**In search of the right biaxial strain in the plane normal to [001]: the shortest interatomic distance of TiB2 (P6/mmm)**

The aim here is to find the biaxial strain in the plane normal to [001] at which TiB2 (P6/mmm) attains a shortest interatomic distance of 1.815 Å, to within 0.008 Å. The answer comes from calculations with PBEsol, run in the unnamed code. Within this study, a crystal can be computed at -4.37, -4.21, -0.51, 0, +0.22 and +4.37 % only.

The search begins at 0 %, where the result is 1.742 Å. It is well established that stretching a crystal usually moves its atoms apart. As the current result was too low, the setting +0.22 % was the sensible next choice, and it returned 1.746 Å. A straight line through the last two runs reaches the target at about +4.01 %. The nearest available setting is +4.37 %, which gives 1.818 Å. This meets the target within the tolerance, and three runs were needed in all.